We want the pressure at which Ga2Ge2Te5 (P-3m1) has a mean nearest-neighbour distance of 2.863 Å, to within 0.001 Å. The runs below use rVV10 in the unnamed plane-wave code. Keep in mind that the calculations are available at 0, 1, 2 and 3 GPa and at no other settings.

A first calculation at 0 GPa returns 2.884 Å. At this point the result is too high. It is known that pressure usually brings the atoms closer together. Following that, the next run uses 1 GPa, and the value there is 2.872 Å. From a linear estimate through the last two points, the target should be reached at roughly 1.7 GPa. Running at the nearest setting, 2 GPa, gives 2.863 Å. That result is close enough to the target, and the search ends.